The target is a minimum direct gap of 0.447 eV, with a tolerance of 0.090 eV. We compute candidates from 9 crystals of space group Amm2 one after the other, using r2SCAN in VASP.

Earlier calculations give the mean nearest-neighbour distance for every candidate, as the following table shows.

| candidate | mean nearest-neighbour distance (Å) |
|---|---|
| TiSi3C4 | 1.9035 |
| AlIn3Sb4 | 2.7575 |
| Zn2Cd2TeSeS2 | 2.4656 |
| Ba3SnO4 | 2.4276 |
| Ga2In6Te7S | 2.8363 |
| ZrSi3C4 | 1.9222 |
| Ti2SnPbO6 | 1.9540 |
| PbZrO3 | 2.0964 |
| AlGa2InAs4 | 2.4758 |

Among crystals of space group Amm2, a larger mean nearest-neighbour distance has mostly gone together with a smaller minimum direct gap in earlier results, and the search makes use of this.

The first candidate is Ti2SnPbO6, and its minimum direct gap comes out as 1.855 eV. This is too high, so we take a crystal with a larger mean nearest-neighbour distance next: Ba3SnO4, whose mean nearest-neighbour distance is 2.4276 Å. It gives 2.768 eV. For Ba3SnO4 the value moves the wrong way. The mean nearest-neighbour distance guides the search only in part, and we continue. To lower the result, we pick Ga2In6Te7S, whose mean nearest-neighbour distance is larger at 2.8363 Å. The calculation gives 0.208 eV. Drawing a straight line through the last two results, we expect the target at a mean nearest-neighbour distance of about 2.7981 Å. The nearest candidate left is AlIn3Sb4 (2.7575 Å), which yields 0.435 eV. The result lies within the tolerance. We take this crystal as the answer and end the search.